Of 14 crystals that contain chlorine, we looked for one with a volume per atom of 29.1 Å³ to within 0.5 Å³, calculating the volume per atom with SCAN in VASP 6.6.1 for one candidate at a time.

The known mean atomic mass of all candidates is given below.

```
candidate          structure  mean atomic mass (u)
Rb2TiCl6               Fm-3m                  47.9
Ca3SbCl3               Pm-3m                  49.8
CsGeCl3     cubic perovskite                  62.4
Cs2AgSbCl6             Fm-3m                  70.8
TlCl               rock salt                 119.9
CsClO3                   R3m                  43.3
CsPbCl3     cubic perovskite                  89.3
SrCl2                   Pnnm                  52.8
Ca3AsCl3               Pm-3m                  43.1
MgCl2                 rutile                  31.7
CdCl2                   Pnnm                  61.1
CaCl2               fluorite                  37.0
SrClF                 P4/nmm                  47.4
Mg2PCl                  P3m1                  28.8
```

We relied on a trend seen earlier for crystals that contain chlorine, where those with a higher mean atomic mass mostly also had a larger volume per atom.

First, CsPbCl3 was calculated and gave 35.8 Å³.

The value exceeded the target, so we moved to a lower mean atomic mass and took CdCl2 (61.1 u), which gave 24.6 Å³.

From a straight line through the two latest results, the target lay near a mean atomic mass of 72.4 u. We took Cs2AgSbCl6, at 70.8 u, and obtained 30.3 Å³.

Following a straight line through the last two points to a mean atomic mass of about 68.8 u, we chose CsGeCl3 (62.4 u). The result was 29.0 Å³.

This was the crystal being looked for, and the search ended there.